**Selecting among crystals that contain oxygen by elastic constant C44**

This search covered 9 crystals that contain oxygen and sought an elastic constant C44 of 19.3 GPa, within 2.0 GPa. Each candidate was calculated individually with SevenNet-0 using SevenNet 0.13.0. The formation energy of each candidate, known from earlier calculations, is listed below.

| candidate | structure | formation energy (eV/atom) |
|---|---|---|
| BaNaHfNbO6 | F-43m | -2.9246 |
| ScZn2Al3O8 | R-3m | -2.7001 |
| Ca2AuBrO2 | R-3m | -2.0844 |
| Zr2SiGeO8 | I-4m2 | -2.8131 |
| LiPd2AsO4 | P4/nmm | -0.9912 |
| Ba2TiPbO6 | P4mm | -2.4299 |
| Y2Si3P4O3 | P-42_1m | -1.4869 |
| Mg2Zn3O5 | R3m | -1.9414 |
| LaCe2O3 | P-3m1 | -2.8996 |

The selection relied on a trend observed earlier for crystals that contain oxygen: where the formation energy was higher, the elastic constant C44 was mostly lower.

For BaNaHfNbO6, calculated first, the elastic constant C44 came out as 60.9 GPa.

Since the value exceeded the target, the next candidate was chosen with a higher formation energy. The calculation for Mg2Zn3O5 (-1.9414 eV/atom) yielded 35.6 GPa.

A linear estimate based on the last two results gave a formation energy of about -1.3080 eV/atom. The candidate Y2Si3P4O3, with -1.4869 eV/atom, was closest and resulted in 29.8 GPa.

This result was too high, so a crystal with a higher formation energy was taken next: LiPd2AsO4, with -0.9912 eV/atom, gave 13.7 GPa.

The interval from -1.4869 eV/atom to -0.9912 eV/atom in formation energy was indicated by the results and the search rule as the location of the wanted crystal. No untried candidate lay within it, so the search was closed. The closest computed value was that of LiPd2AsO4, 13.7 GPa.